**Biaxial strain in its plane and the film height of ZrHfS4 (single layer)**

This part of the data set records a search for the biaxial strain in its plane that brings the film height of ZrHfS4 (single layer) to 2.877 Å, to within 0.007 Å, using calculations with LDA in Quantum ESPRESSO 7.5. Because runs are possible only at -2, -1, 0, +1 and +2 %, any setting outside this list lies beyond what the data set can address.

The initial run is made at 0 % and gives 2.892 Å. Being too high, this first value calls for a second run to find the direction. At -1 % the result is 2.927 Å.

That step moved away from the target. The search therefore turns to the other side, and the run at +2 % yields 2.821 Å. With the target enclosed by the runs at 0 % and +2 %, the search continues at +1 %, a setting between them, where the result is 2.857 Å. Although the target of 2.877 Å lies between the results of 0 % and +1 %, which are neighbours among the available settings, neither result is within the tolerance, so no setting was found. Of the two, 0 % is closer, at 2.892 Å, and a straight line through both results reaches the target near +0.4 %.

Each run mentioned in this section appears in the table below, arranged in the order of execution.

| strain (%) | height (Å) |
|---|---|
| 0 | 2.892 |
| -1 | 2.927 |
| 2 | 2.821 |
| 1 | 2.857 |